At which biaxial strain in the (0001) plane does the density of Zn2TeS (R3m) reach 5.04 g/cm³, within 0.01 g/cm³? Calculations with PBEsol in Quantum ESPRESSO 7.5 answer this. We can compute the crystal only at 0, +0.75, +1.5 and +2.25 %.

A first calculation at +2.25 % yields 4.99 g/cm³. So far the result is too low, and physics points the way: stretching a crystal usually lowers its density. The search therefore tries +0.75 % and obtains 5.09 g/cm³. A linear estimate from the last two results points to about +1.50 %. We run the closest setting, +1.5 %, and get 5.04 g/cm³. That is within the tolerance, so the search stops here.